Finding the share of O replaced by S that gives HfSnO4 (P-42_1m) a chosen mean nearest-neighbour distance

This search concerns HfSnO4 (P-42_1m). We want its mean nearest-neighbour distance to come to 2.52 Å, within 0.02 Å, by choosing the share of O replaced by S. Each setting is calculated with PBE in VASP 6.6.1. The runs are limited to 0, 25, 62.5, 75 and 100 %.

The first run is at 25 %. It gives 2.14 Å. The value is too low. To find the direction, we try 75 %. This gives 2.26 Å.

The last step went the right way but not far enough. So we go further, to 100 %. It gives 2.52 Å. This result matches 2.52 Å within the tolerance. So the search is complete.